At which pressure does La3YAl4O12 (Im-3m) reach a mean nearest-neighbour distance of 1.9927 Å, to within 0.0020 Å? This is settled by PBEsol calculations run in VASP. We can run at 0, 3, 6 and 12 GPa, with nothing in between.

A first run is made at 6 GPa and gives 2.0100 Å. Result too high at this point. It is known that pressure usually brings the atoms closer together. Following that, 12 GPa was tried and gave 1.9938 Å. That meets the target: 12 GPa gives 1.9938 Å, after two runs in total.